The question addressed was at what biaxial strain in the (0001) plane the mean nearest-neighbour distance of Cd4TeSe2S (P3m1) would be 2.680 Å, with a tolerance of 0.001 Å. It was answered by a series of PET-OMat-S calculations in UPET. The calculations were restricted to -1.5, -0.75, 0, +0.75 and +1.5 %, and no other settings were available.

At +0.75 %, the initial calculation yielded 2.675 Å.

The current value was too low, and because stretching a crystal usually moves its atoms apart, the search turned to the side this implied. At +1.5 % the result was 2.680 Å.

As this was within the tolerance, the search stopped at that point.